Finding the biaxial strain in the (001) plane at which SiGeO4 (P-42_1m) reaches a target band gap

The question here is at which biaxial strain in the (001) plane the band gap of SiGeO4 (P-42_1m) reaches 2.71 eV, within 0.02 eV. Calculations with PBEsol in VASP are used to answer it. Only the settings -1.2, 0, +1.2 and +2.4 % were available for the runs.

First, 0 % is tried, giving 2.96 eV.

One run does not reveal in which direction a lower value lies, so a second run is made at +2.4 %. The result is 2.72 eV. Since this result is close enough to the target of 2.71 eV, the search ends.